We want to find the biaxial strain in the (001) plane at which CuPd (CsCl type) has a density of 10.74 g/cm³, give or take 0.01 g/cm³. To find it, we run PBEsol calculations in GPAW. The available settings are limited to -2.4, -1.2, 0, +1.2 and +2.4 %.

We start at 0 % and get 10.79 g/cm³. Our current value is too high, and stretching a crystal usually lowers its density. The search therefore moves to +2.4 %, which gives 10.69 g/cm³.

The last two runs, joined by a straight line, put the target at roughly +1.2 %. At +1.2 %, the closest setting to that, the result is 10.74 g/cm³. That is within the tolerance, so the search ends here.